Se (P3_221): the pressure that gives the wanted band gap

Calculations with PBEsol in FLEUR MaX-R8.1 are used to find the pressure at which Se (P3_221) has a band gap of 0.234 eV, to within 0.009 eV. Relaxation of the structures had been carried out beforehand with PBE+D3(BJ). Calculations are available for 0, 0.5, 1 and 1.5 GPa only.

The first calculation, at 1 GPa, results in 0.280 eV. As the result is too high and its dependence on the setting is not yet known, 1.5 GPa is tried as a second point. It yields 0.232 eV. This is within the tolerance, and the search is ended. An interpolation between the runs gives about 1.479 GPa as the setting for exactly 0.234 eV.